## Control of band gap in WMoTe4 (P-6m2) by biaxial strain in the (0001) plane

For WMoTe4 (P-6m2), the biaxial strain in the (0001) plane is sought at which the band gap equals 0.666 eV to within 0.020 eV. Each run uses WC in Quantum ESPRESSO. All calculations start from structures relaxed with rev-vdW-DF2. Calculations are available only at 0, +1.5, +3 and +4.5 %.

A first calculation at 0 % gives 0.729 eV. Settings on only one side remain after the first run, at an extreme setting, returned a value that is too high. Running +3 % next gives 0.465 eV. With the target bracketed by the runs at 0 % and +3 %, the next setting is +1.5 %, which gives 0.670 eV. The result lies within the tolerance, so the search stops here. Interpolating between the runs gives about +1.53 % for exactly 0.666 eV.